Selecting from crystals that contain chlorine by minimum direct gap

Calculations with HSE06@PBE in GPAW 26.7.0, done for one candidate at a time, are used to find which of 12 crystals that contain chlorine has a minimum direct gap of 2.01 eV, within 0.20 eV. Structural relaxation preceded the calculations and was done with PBE.

Already available for all candidates is the mean atomic mass, listed here.

```
candidate	structure	mean atomic mass (u)
CsAu3PCl	P3m1	132
NaAgCl2	R-3m	50
Cs2PtI3Cl3	R3m	105
BaSrCl2F2	Imma	56
HgCl2	I-42d	90
W2Pb6Br3ClO10	Amm2	93
Cs2Sr2I3Cl3	P-4m2	93
Cs2Ge2I3Cl3	P-4m2	90
Li2BiAsCl12	P-1	45
RbNaICl	P4mm	68
TlClO4	F-43m	51
CsAu3AsCl	P3m1	139
```

Among crystals that contain chlorine, a higher mean atomic mass has mostly gone with a smaller minimum direct gap in earlier results, and the search uses this as a guide. A first calculation, for CsAu3AsCl, yields a minimum direct gap of 1.27 eV. Too low. Moving to a lower mean atomic mass, the next choice is CsAu3PCl (132 u), which yields 1.23 eV. Contrary to the rule of thumb, the result for CsAu3PCl is further from the target. The mean atomic mass alone does not settle the matter, and the search proceeds. The next candidate, Cs2PtI3Cl3, has a lower mean atomic mass (105 u), as the last result was too low. It gives 2.12 eV. Cs2PtI3Cl3 meets the target with 2.12 eV, after three runs.